# Solution sheet: effective electron mass of crystals of space group Cm

Among 8 crystals of space group Cm, which one has an effective electron mass of 0.326 mₑ, within 0.010 mₑ? Calculations with GFN1-xTB in tblite check one candidate at a time.

The minimum direct gap of every candidate is known from earlier calculations. Here they are.

| candidate | minimum direct gap (eV) |
|---|---|
| Si3PbC4 | 2.8 |
| GaB3P2N2 | 0.9 |
| Si4SnC5 | 2.0 |
| Si4GeC5 | 2.6 |
| Si4PbC5 | 2.1 |
| AlB3P2N2 | 0.8 |
| B5P4N | 2.1 |
| B3AsN2 | 2.1 |

We choose by minimum direct gap. For crystals of space group Cm, a larger minimum direct gap has mostly gone with a larger effective electron mass.

The first candidate is Si3PbC4. Its effective electron mass comes out as 0.590 mₑ.

The value is too high. A smaller minimum direct gap should help, so we try Si4SnC5 (2.0 eV). It gives 0.427 mₑ.

This is too high, so we need a smaller minimum direct gap. GaB3P2N2 has 0.9 eV. Its result is 0.329 mₑ.

The result meets 0.326 mₑ. This is the crystal we sought, found after three runs.